Which of 16 crystals of space group Imm2 has a Young's modulus of 188 GPa, within 20 GPa? We calculate the Young's modulus for one candidate at a time with PET-OMat-S in UPET. Earlier calculations give the volume per atom of each candidate, as listed below.

| candidate | volume per atom (Å³) |
|---|---|
| Mg2Cd3SeS4 | 20.3 |
| In7AsP6 | 26.9 |
| Ta2NbMnO8 | 12.2 |
| SiGe7Sn2 | 25.9 |
| MnPtTe2 | 22.3 |
| Ge2Sn3Pb | 33.3 |
| HfNb2CN2 | 11.5 |
| Lu3PdPt2Bi3 | 24.6 |
| ZrHf2Ti2N5 | 11.0 |
| Ta2Nb2VC5 | 10.9 |
| Ga3BiSbP | 27.8 |
| Al2GaP2N | 17.1 |
| Hf2VCN2 | 11.1 |
| SiGe2Sn3 | 29.1 |
| Al5As4P | 23.0 |
| SiGeC14 | 7.1 |

Among crystals of space group Imm2, a larger volume per atom mostly goes with a lower Young's modulus, according to earlier results. The search uses this to choose among the candidates.

1. For the first candidate, HfNb2CN2, the calculation yields a Young's modulus of 348 GPa.
2. The result lies above the target. We move to a larger volume per atom and take Mg2Cd3SeS4 (20.3 Å³), which yields 94 GPa.
3. We next calculate Al2GaP2N, whose volume per atom of 17.1 Å³ lies nearest to the estimate of about 17.0 Å³ from a straight line through the last two results. It gives 144 GPa.
4. A straight line through the last two results puts the target at a volume per atom of about 14.3 Å³. Of the remaining candidates, Ta2NbMnO8 comes nearest (12.2 Å³) and gives 200 GPa.

This crystal is the one the search looks for, so the search ends here.